**Progress on finding a wanted shear modulus among crystals that contain silicon**

Which of 11 crystals that contain silicon has a shear modulus of 51.5 GPa, within 2.0 GPa? We calculate the shear modulus one candidate at a time with PBE in VASP. The following table collects the volume per atom of the candidates from earlier calculations.

| candidate | structure | volume per atom (Å³) |
|---|---|---|
| SiGe2PbO8 | P2 | 10.232 |
| SiGe | P3m1 | 21.884 |
| Si2Ge3Sn | I-4m2 | 24.328 |
| Si7Pb | I-42m | 22.430 |
| Ni2RuSi6 | I4/mmm | 13.969 |
| Pd5PtSi3 | Amm2 | 14.527 |
| MoSi2 | P6_222 | 13.545 |
| ScInSiGeO7 | P1 | 12.643 |
| YNbSi2O8 | I-4m2 | 11.313 |
| ZrPtRuSi2 | I-4m2 | 15.792 |
| Si2Sn | I-4m2 | 25.172 |

Among crystals that contain silicon, a larger volume per atom mostly goes with a lower shear modulus, according to earlier results. The search uses this to pick candidates.

For Si2Sn, the first candidate, we get 43.0 GPa. We are below the target and move to a smaller volume per atom: Si2Ge3Sn, at 24.328 Å³, yields 44.9 GPa. The result is too low, so we move to a crystal with a smaller volume per atom: Si7Pb, with 22.430 Å³. It gives 50.7 GPa. This is the crystal in question, and the search ends after three runs.